Calculations with r2SCAN+D3(BJ) in VASP were used to find at which biaxial strain in the (010) plane the in-plane stress of TaPtTe5 (Cmcm) came to 3.23 GPa, within 0.40 GPa. The settings open to the runs were limited to -3, -1.5, +1.5 and +3 %.

At -1.5 %, the first result was -2.45 GPa. The last value was too low. The next setting, +1.5 %, was taken from the side indicated by the fact that more stretching needs more tensile stress, and the run gave 2.13 GPa. The last step went the right way but not far enough, so the next run was at +3 %, further on. It gave 4.05 GPa. The search closed with no setting inside the tolerance. The results for +1.5 % and +3 %, two neighbouring settings, lay on either side of 3.23 GPa. Of these, +3 % was closer, giving 4.05 GPa. A linear estimate put the target at roughly +2.4 %.

The table below gives the full list of runs described above, ordered as they were made.

| strain (%) | in-plane stress (GPa) |
|---|---|
| -1.5 | -2.45 |
| 1.5 | 2.13 |
| 3 | 4.05 |